This section looks for a crystal among 14 gold-doped crystals whose change in volume per atom is 0.56 %, within 0.10 %. Candidates are calculated one after another with PET-OMat-S in UPET. For each candidate, the distance to the site's neighbours is already known from earlier calculations:

```
candidate   crystal structure                                                               defect  mean distance to neighbours (Å)
ZnCuS2                   P3m1   Au-doped, +2% biaxial strain in the (0001) plane, cell of 36 atoms                             2.44
ZnGaTlO4                  R3m                                           Au-doped, cell of 28 atoms                             2.18
CoPtO2                   R-3m                                           Au-doped, cell of 28 atoms                             2.11
TaAlCoRu                 P4mm                                           Au-doped, cell of 32 atoms                             2.90
Ti2MnFe                P4/mmm  Au-doped, +1.5% biaxial strain in the (001) plane, cell of 32 atoms                             2.70
CoNi2RuSi8             P4/mmm                                           Au-doped, cell of 24 atoms                             2.55
NiRuSi2                  P2_1    Au-doped, −2% biaxial strain in the (001) plane, cell of 32 atoms                             2.70
MnNiSb           half-Heusler                                           Au-doped, cell of 24 atoms                             2.72
Pd2Si                   P-62m                                           Au-doped, cell of 27 atoms                             2.53
Li2GaRh                 F-43m                                           Au-doped, cell of 32 atoms                             2.68
CoNi3Si8                Pm-3m                                           Au-doped, cell of 24 atoms                             2.51
Pd6Si2Ge                P-62m                                           Au-doped, cell of 27 atoms                             2.82
PtIrMo6                  Pm-3                                           Au-doped, cell of 32 atoms                             2.83
TiZn2O4                P4_322                                           Au-doped, cell of 28 atoms                             2.32
```

Earlier results for gold-doped crystals show that those with a larger distance to the site's neighbours mostly have a smaller change in volume per atom. This guides the choice of candidates.

First in line is Au-doped CoPtO2, with a change in volume per atom of 4.93 %. Since the value is above the target, a candidate with a larger distance to the site's neighbours is chosen: Au-doped PtIrMo6, at 2.83 Å. Its result is 0.55 %. The search ends here, since this crystal meets the target of 0.56 %.